For ZnCdSn2O4 (Imm2), I searched for the pressure that sets its lattice parameter b to 5.5390 Å, within 0.0030 Å, using LDA in CP2K. Only the following settings could be computed: 0, 1.5, 3 and 6 GPa.

I started at 0 GPa and got 5.5530 Å. So far the value was too high. It is well established that pressure usually shortens the lattice parameters, so the next setting to try was 3 GPa, and it gave 5.5228 Å. Fitting a straight line to the last two runs points to about 1.4 GPa. The nearest setting, 1.5 GPa, gives 5.5375 Å. This falls within the tolerance, and I stopped there.